Our target is a volume per atom of 17.35 Å³ for Nb3Rh (Pm-3n), within 0.01 Å³, and the setting to vary is the strain along [110] under uniaxial stress. Each run is a PBE calculation in VASP 6.6.1. Any answer has to come from a short list, since runs are available at -1.5, 0, +1.5 and +3 % and nowhere in between.

At 0 %, the starting point, the result is 17.17 Å³. Because stretching a crystal usually gives it more volume, a value that is too low points towards +3 %. Running that setting yields 17.35 Å³. This falls within the tolerance of the target, and the search ends after two runs.